Which of 14 films with (11-20) faces reaches an electron affinity of 1.420 eV, within 0.090 eV? To answer this, I computed the electron affinity of one candidate at a time with LAK in VASP. I took the crystal structures from earlier relaxations performed with PBE.

The following table gives the previously calculated band gap for each candidate.

```
candidate        crystal structure    film  band gap (eV)
AlB3N4(11-20)                 P3m1   6.8 Å           2.63
BP(11-20)                 wurtzite  11.2 Å           1.25
NaYbS2(11-20)                 R-3m   7.8 Å           3.16
SrSnSe2(11-20)                R-3m   8.8 Å           1.85
Al2SbAs(11-20)                 R3m  12.7 Å           1.18
Al2SbP(11-20)                  R3m  16.6 Å           0.91
GaInSbAs(11-20)                R3m   8.8 Å           1.17
Pb2SeS(11-20)                 R-3m   4.3 Å           1.97
LaBiS3(11-20)                 P3m1   9.2 Å           2.45
Mg4CdSe5(11-20)                R3m   6.4 Å           2.88
Cd2TeSe(11-20)                P3m1  11.3 Å           1.73
Al2AsP(11-20)                 P3m1   7.9 Å           2.38
CdHgS2(11-20)                  R3m   8.4 Å           1.56
CsRbICl(11-20)                 R3m  10.2 Å           3.95
```

Within films with (11-20) faces, earlier calculations show that the electron affinity mostly moves against the band gap, such that a larger band gap means a smaller electron affinity. The search followed this trend.

My first calculation was for AlB3N4(11-20), giving 2.949 eV. This is too high, so I turned to a crystal with a larger band gap: CsRbICl(11-20), whose band gap is 3.95 eV. It gave 1.481 eV. This agrees with 1.420 eV within the tolerance, so no further candidates needed to be examined.